Among 12 scandium-doped crystals that contain oxygen, the search looks for one with a change in volume per atom of 1.957 % (within 0.200 %). Each candidate is calculated separately with r2SCAN in VASP.

The following table collects the distance to the site's neighbours of the candidates, as found in earlier calculations.

| candidate | crystal structure | defect | mean distance to neighbours (Å) |
|---|---|---|---|
| KSrNbPO6 | F-43m | Sc-doped, cell of 40 atoms | 2.118 |
| HfSiO4 | Cmmm | Sc-doped, cell of 24 atoms | 2.076 |
| CaH2CClO3 | C2/m | Sc-doped, cell of 32 atoms | 2.301 |
| SrTiO3 | I4/mcm | Sc-doped, cell of 40 atoms | 2.058 |
| ZrGeO4 | I4_1/a | Sc-doped, cell of 24 atoms | 2.230 |
| Ba2SrTi3O9 | Amm2 | Sc-doped, cell of 30 atoms | 2.099 |
| Mg2VO4 | spinel | Sc-doped, cell of 28 atoms | 1.989 |
| TiO2 | I4_1/amd | Sc-doped, cell of 30 atoms | 2.072 |
| LuAl2BiO6 | R3 | Sc-doped, cell of 40 atoms | 2.202 |
| NiO | R-3m | Sc-doped, cell of 28 atoms | 2.115 |
| La2O3 | Ia-3 | Sc-doped, cell of 40 atoms | 2.212 |
| SrAu2O4 | I4_1/a | Sc-doped, cell of 28 atoms | 2.349 |

Among scandium-doped crystals that contain oxygen, earlier results suggest that the change in volume per atom mostly falls as the distance to the site's neighbours rises. The search uses this to choose the next candidate.

1. Sc-doped LuAl2BiO6 is calculated first, with a result of -1.351 %.
2. To bring the result up, the search picks a crystal with a smaller distance to the site's neighbours: Sc-doped SrTiO3 (2.058 Å). It gives 1.934 %.

With this result the search is complete. It took two runs in total.